Among 11 crystals of space group Amm2, we looked for a crystal whose density came to 2.322 g/cm³, to within 0.100 g/cm³, running PBE+D3(BJ) in VASP for one candidate at a time. This was the mean atomic mass we already knew for each candidate:

| candidate | mean atomic mass (u) |
|---|---|
| Ga2PN | 46.1 |
| In2B4P3N3 | 34.0 |
| InAlN2 | 42.5 |
| B3PN2 | 15.2 |
| InB5N6 | 21.1 |
| AlB5As6 | 44.2 |
| ScVTe10 | 114.3 |
| Ru2BrCl5 | 57.4 |
| GaIn3As4 | 89.2 |
| CdSn3O4 | 66.6 |
| SnPN3 | 38.3 |

Earlier work on crystals of space group Amm2 had shown that a higher mean atomic mass mostly meant a higher density, so we chose accordingly.

We started with InAlN2, which gave 5.117 g/cm³. To bring the value down, the next pick had a lower mean atomic mass. It was B3PN2, whose mean atomic mass was 15.2 u, and the result was 2.291 g/cm³. That matched 2.322 g/cm³, which made this the crystal we had been after.